This search goes through 10 crystals of three elements to find a minimum direct gap of 1.877 eV, within 0.080 eV. One candidate is calculated at a time, using r2SCAN+D4 in VASP 6.6.1. Relaxation of the structures was done earlier, using r2SCAN+D3(BJ). The candidates and their known mean atomic masses are as follows.

\begin{tabular}{lrr}
\hline
candidate & structure & mean atomic mass (u) \\
\hline
AgNO2 & Imm2 & 38 \\
CdPSe3 & R-3 & 76 \\
Bi4Te3Se3 & R3m & 146 \\
BiSbTe3 & P2/m & 143 \\
Bi3SbTe6 & Cm & 151 \\
BiSBr & Pnma & 107 \\
PHF2 & P2\_12\_12\_1 & 17 \\
BiSeBr & Pnma & 123 \\
Au5HCl4 & I4/mmm & 113 \\
Ga8Se7S & Pm & 71 \\
\hline
\end{tabular}

The search relies on a trend seen in earlier results for crystals of three elements. Those with a higher mean atomic mass mostly have a smaller minimum direct gap.

The first candidate is Ga8Se7S. Its minimum direct gap comes out as 1.459 eV.

The value lies below the target, so the next candidate needs a lower mean atomic mass. AgNO2, with 38 u, gives 1.829 eV.

The target of 1.877 eV is met by AgNO2, at 1.829 eV. That took two runs.